For Hf2SnSe6 (Immm), we vary the pressure until the lattice parameter a matches 4.858 Å within 0.002 Å. All runs use PBE in VASP. The available settings are limited to 0, 1, 2 and 4 GPa.

A first run at 0 GPa gives a value of 4.869 Å.
We know that pressure usually shortens the lattice parameters. As the present value is too high, the search continues with 1 GPa and obtains 4.859 Å.
The result meets the target of 4.858 Å within the tolerance, so the search stops after two runs.